# Finding the biaxial strain in the (001) plane that gives GaBP2 (P-4m2) its desired elastic constant C33

The aim here is to find the biaxial strain in the (001) plane at which GaBP2 (P-4m2) attains an elastic constant C33 of 235 GPa, to within 1 GPa. The answer comes from calculations with PBEsol, run in Quantum ESPRESSO 7.5. Within this study, a crystal can be computed at -1.5, -1, -0.5 and 0 % only.

An initial run is made at -1 %, and it gives 241 GPa. Too high, then, though one run cannot tell which way to adjust. A second run at -1.5 % produces 248 GPa. The two latest results, joined by a straight line, suggest about -0.57 %. At -0.5 %, the closest available value, the calculation gives 235 GPa. The value is acceptably close to 235 GPa, and no further runs are required.

The following table summarises each of these runs in turn, from the first to the last.

| strain (%) | C33 (GPa) |
|---|---|
| -1 | 241 |
| -1.5 | 248 |
| -0.5 | 235 |